Among 10 crystals of space group I4mm that contain platinum, which one has a density of 10.320 g/cm³, within 0.200 g/cm³? We calculate the density one candidate at a time with PBEsol in GPAW 26.7.0.

For every candidate the mean atomic mass is already known, and here it is:

| candidate | mean atomic mass (u) |
|---|---|
| BaPtSi3 | 83.3 |
| SrPtGe3 | 100.1 |
| LaNiPtSi2 | 89.8 |
| YZnPt | 116.5 |
| PtMoGe | 121.2 |
| LuNiPtSi2 | 97.0 |
| CoPtRuSi6 | 58.2 |
| CsPtGe3 | 109.2 |
| FeCoPt | 103.3 |
| PtMoSi | 106.4 |

What guides the choice is a trend in earlier results for crystals of space group I4mm that contain platinum: where the mean atomic mass is higher, the density is mostly higher too. Our first pick is CsPtGe3. It comes out at 8.162 g/cm³. The value is too low. The next choice is therefore PtMoGe, which has a higher mean atomic mass of 121.2 u, and its result is 13.271 g/cm³. Drawing a straight line through the last two points, the target should sit near a mean atomic mass of 114.3 u. The closest remaining candidate is YZnPt, at 116.5 u, which gives 10.419 g/cm³. This is the one we wanted, and the search ends after three runs.